We sought the share of Th replaced by Y at which the lattice parameter a of ThP2 (Pnma) reaches 6.46 Å, within 0.02 Å. The lattice parameter a was calculated with PBEsol in the unnamed plane-wave code. Only 0, 25, 50, 75 and 100 % are available as settings for the runs.

The run at 25 % gives 6.89 Å. Since the result is too high, we tried 0 % to see the trend. It gives 7.10 Å.

A straight line through the last two runs reaches the target at about 76 %. The nearest available setting is 75 %, which gives 6.54 Å. The step was in the right direction but too short. A run at 100 % gives 6.42 Å. The target of 6.46 Å lies between the results for 75 % and 100 %. These settings are neighbours. Neither result is within the tolerance, so the search ends without a match. The closest result, 6.42 Å, came from 100 %. Interpolating linearly between the two gives about 92 %.